Screening of crystals that contain gold for a chosen effective hole mass

Using VASP with HSE06, effective hole mass is calculated candidate by candidate to find which of 13 crystals that contain gold reaches 0.28 mₑ within 0.02 mₑ. Earlier calculations give the minimum direct gap of each candidate, as listed below.

| candidate | minimum direct gap (eV) |
|---|---|
| Ga2Au2TeS3 (C2) | 1.62 |
| Au2HgSiTe3S (Cm) | 0.84 |
| Mg2GaAuS4 (I-42m) | 2.65 |
| ScAuS2 (R-3m) | 3.12 |
| CdAu2SnS4 (I-42m) | 0.31 |
| AgAu2PSe4 (I-42m) | 0.42 |
| GaCd2AuS4 (I-42m) | 1.45 |
| AlCd2AuTe4 (I-42m) | 1.27 |
| AlAuTe2 (I-42d) | 1.14 |
| AlGaAu2S4 (I-4) | 1.50 |
| GaAuS2 (R-3m) | 2.49 |
| NbAu3Te3Se (R3m) | 1.92 |
| Au2Se (Pn-3m) | 2.74 |

Within crystals that contain gold, previous results link a larger minimum direct gap mostly to a larger effective hole mass. The next candidate is chosen with this in mind.

For GaCd2AuS4, the first candidate, the calculated effective hole mass is 0.53 mₑ. Since the value is too high, Au2HgSiTe3S is tried next, having a smaller minimum direct gap of 0.84 eV. It yields 0.21 mₑ. Linear estimation from the latest pair suggests a minimum direct gap near 0.97 eV, so AlAuTe2 (1.14 eV) is next, yielding 0.21 mₑ. Since the value is too low, AlCd2AuTe4 is tried next, having a larger minimum direct gap of 1.27 eV. It yields 0.27 mₑ. Since this agrees with the target of 0.28 mₑ, the search ends with this crystal.